Selection from crystals that contain indium by bulk modulus

The bulk modulus was to come to 75 GPa, within 5 GPa, for one of 16 crystals that contain indium. The candidates were calculated singly with MACE-MPA-0 in MACE 0.3.16. Values of the formation energy from earlier calculations are given below for all candidates.

```json
[
  {"candidate": "Na10In2Se3S5", "structure": "P1", "formation energy (eV/atom)": -1.0188},
  {"candidate": "In3SbAs2", "structure": "Imm2", "formation energy (eV/atom)": -0.1914},
  {"candidate": "Ti4In2CN", "structure": "P-3m1", "formation energy (eV/atom)": -0.9085},
  {"candidate": "TaInO4", "structure": "P2/c", "formation energy (eV/atom)": -2.5239},
  {"candidate": "Sc2GaInSe6", "structure": "P-6m2", "formation energy (eV/atom)": -0.9388},
  {"candidate": "Mg2In2HgBi", "structure": "Pm", "formation energy (eV/atom)": -0.0675},
  {"candidate": "In2Pt", "structure": "antifluorite", "formation energy (eV/atom)": -0.4984},
  {"candidate": "In2O3", "structure": "Pbcn", "formation energy (eV/atom)": -1.7003},
  {"candidate": "GaIn3SbAs2P", "structure": "Pm", "formation energy (eV/atom)": -0.2168},
  {"candidate": "In4Sb3P", "structure": "Pmm2", "formation energy (eV/atom)": -0.1280},
  {"candidate": "MnInNi2", "structure": "Heusler", "formation energy (eV/atom)": -0.1097},
  {"candidate": "ZnInNiBi", "structure": "P3m1", "formation energy (eV/atom)": -0.0605},
  {"candidate": "Al3In2As3P2", "structure": "Imm2", "formation energy (eV/atom)": -0.4057},
  {"candidate": "AlIn2As3", "structure": "Pm", "formation energy (eV/atom)": -0.3062},
  {"candidate": "Li2TmIn", "structure": "Heusler", "formation energy (eV/atom)": -0.2658},
  {"candidate": "ScInSi2O7", "structure": "C2/c", "formation energy (eV/atom)": -2.8669}
]
```

Earlier results for crystals that contain indium showed that those with a higher formation energy mostly had a lower bulk modulus. This guided the choice of candidates.

The search began with Mg2In2HgBi, which gave 34 GPa. The value was below the target. A lower formation energy was needed, and Ti4In2CN, at -0.9085 eV/atom, gave 144 GPa. From the last two results, a linear estimate placed the target near a formation energy of -0.3810 eV/atom. The candidate closest to this, Al3In2As3P2 with -0.4057 eV/atom, gave 75 GPa. The crystal sought had been found, after three runs.